**Finding the strain along a shortest lattice vector under uniaxial stress that gives In2BiSbTe6 (single layer) a target film height**

Here I determine, with PBE calculations in VASP, the strain along a shortest lattice vector under uniaxial stress at which In2BiSbTe6 (single layer) has a film height of 7.376 Å within 0.007 Å. Only the settings -2, -1, 0, +1 and +2 % can be calculated here.

Starting at 0 %, I get 7.317 Å. The result lies below the target, but the direction is not yet clear from one run, so I try -2 %. That gives 7.391 Å. The runs at -2 % and 0 % lie on either side of the target, so I go to -1 % between them and obtain 7.354 Å. I could not find a setting within the tolerance. -2 % and -1 % are adjacent settings whose results bracket 7.376 Å, yet both miss it. -2 % comes closest, at 7.391 Å. Interpolating linearly between them puts the target at about -1.6 %.